## Which of the crystals that contain molybdenum has the required minimum direct gap

This search goes through 12 crystals that contain molybdenum one at a time, calculating the minimum direct gap with optB88-vdW in CP2K 2026.2, until one reaches 1.491 eV within 0.030 eV. The table gives the mean nearest-neighbour distance of each candidate, taken from earlier calculations.

\begin{tabular}{lr}
\hline
candidate & mean nearest-neighbour distance (Å) \\
\hline
WMoSe4 (Pmmn) & 2.56 \\
WMoSe2S2 (P3m1) & 2.47 \\
MoPb2O5 (C2/m) & 2.00 \\
WMoTe4 (P-6m2) & 2.77 \\
Mo2Se3S (P-3m1) & 2.52 \\
WMoSeS3 (P3m1) & 2.45 \\
MoSeS (R3m) & 2.48 \\
WMo3Te8 (Imm2) & 2.77 \\
WMoS4 (P-3m1) & 2.42 \\
WMoTe2Se2 (P-6m2) & 2.66 \\
MoS2 (P6\_3/mmc) & 2.43 \\
Mo2SeS3 (P3m1) & 2.45 \\
\hline
\end{tabular}

Among earlier results for crystals that contain molybdenum, those with a larger mean nearest-neighbour distance mostly have a smaller minimum direct gap, which guides the choice here.

1. First up is Mo2Se3S: its minimum direct gap comes out at 1.291 eV.
2. The value is too low, so the next candidate, WMoSeS3, has a smaller mean nearest-neighbour distance (2.45 Å). It yields 1.504 eV.

That identifies the crystal sought, and no further candidates are needed.